Calculations with PBE+D3(BJ) in CP2K determine the pressure that brings the minimum direct gap of GaCuAsCl (I2_12_12_1) to 0.390 eV within 0.020 eV. Before these calculations, all structures were relaxed with PBE. Runs are possible only at 0, 2, 4 and 8 GPa.

At 8 GPa the value is 0.707 eV. The first run used the extreme setting, and its value was too high, so only settings on one side remain. Next is 2 GPa, giving 0.385 eV. The search is complete after two runs, as this result lies within tolerance. Exactly 0.390 eV lies at about 2.09 GPa, interpolated between runs.